The question is which of 13 crystals of three elements has a band gap of 1.68 eV to within 0.10 eV. The band gap is obtained candidate by candidate from PBE calculations in GPAW. The crystal structures had been relaxed beforehand with a different method, PBEsol.

What we know beforehand is the mean atomic mass of every candidate, listed here:

```
candidate	mean atomic mass (u)
Nb4Sb2O (P-6m2)	90
ZrTiO4 (P2_1)	34
AlGa2P3 (P3m1)	43
TaNb3P4 (Pmm2)	73
LiAgF2 (R-3m)	38
InTlS2 (R-3m)	96
Al2CoCu (Pmc2_1)	44
Si3Ge4Pb (Pmm2)	73
SiGeO4 (P2_1/c)	27
Si2Ge3Sn (P3m1)	65
HfSi4C5 (I-4)	35
Al2NiCu (P4/mmm)	44
HfSi2N4 (I-42d)	42
```

Within crystals of three elements, those with a higher mean atomic mass have in earlier results mostly shown a smaller band gap, so the mean atomic mass serves as a guide when choosing among the candidates. Al2NiCu is calculated first, and its band gap is 0.00 eV. As this falls short, the next choice is SiGeO4, whose mean atomic mass of 27 u is lower, and its result is 3.02 eV. Drawing a straight line through the last two results, we expect the target near a mean atomic mass of 35 u. The closest remaining candidate is HfSi4C5 (35 u), which yields 1.80 eV. The value is too high. A higher mean atomic mass should help, so we take LiAgF2, whose mean atomic mass is 38 u, and obtain 1.65 eV. We have therefore found the crystal in question and can stop here.